**Finding the share of O replaced by S that gives Ba3Sr3Pb2O2 (P-4m2) the lattice parameter a we want**

Which share of O replaced by S gives Ba3Sr3Pb2O2 (P-4m2) a lattice parameter a of 5.573 Å, to within 0.020 Å? We find out by calculating with PBE in CP2K. The runs are limited to 0, 25, 50, 75 and 100 %, and nothing in between.

The first run, at 100 %, gives 5.946 Å. Starting at an end of the range, we get a value that is too high. That leaves one direction to search in. 50 % comes next and gives 5.674 Å. Fitting a straight line to the last two results, we land at roughly 31 %. The closest setting is 25 %, and there we get 5.572 Å. That is within the tolerance, so we stop here after three runs.